This search sought the biaxial strain in the (10-10) plane giving Cd2Hg2SeS3 (P3m1) a mean nearest-neighbour distance of 2.598 Å, within 0.002 Å. All runs used PET-OMat-S with UPET 0.3.1. Runs were possible only at -2, -1, 0, +1 and +2 %.

Run 1 was made at −2 % and gave 2.577 Å. The value so far was too low. Since stretching a crystal usually moves its atoms apart, the next run used 0 %, which gave 2.595 Å. Since the last step had not gone far enough, the search continued to +1 %, which gave 2.603 Å. No available setting satisfied the tolerance. The two neighbouring runs, 0 % and +1 %, enclosed 2.598 Å between them. The nearer result belonged to 0 % (2.595 Å), and linear interpolation indicated about +0.4 %.